This experiment searches 9 crystals of space group P6_222 for a formation energy of 0.23 eV/atom, allowing 0.03 eV/atom either way. Each candidate is calculated separately with PET-OMat-S, using UPET 0.3.1. For each candidate, the table lists the mean nearest-neighbour distance obtained in earlier calculations.

```
candidate  mean nearest-neighbour distance (Å)
MoPb2                                     2.99
VSi2                                      2.49
TaAl2                                     2.72
Al2Sn                                     3.00
MoSi2                                     2.56
TaSi2                                     2.59
NbSi2                                     2.59
Mg2Ni                                     2.64
MoSn2                                     2.92
```

The choice of candidates is guided by a trend seen in earlier results for crystals of space group P6_222: where the mean nearest-neighbour distance is larger, the formation energy is mostly higher as well.

The first candidate is NbSi2, with a formation energy of -0.54 eV/atom. Because the last result falls short of the target, MoSn2 is taken next for its larger mean nearest-neighbour distance of 2.92 Å. Its result is 0.21 eV/atom. This value satisfies the tolerance, and the search among the crystals stops with this one.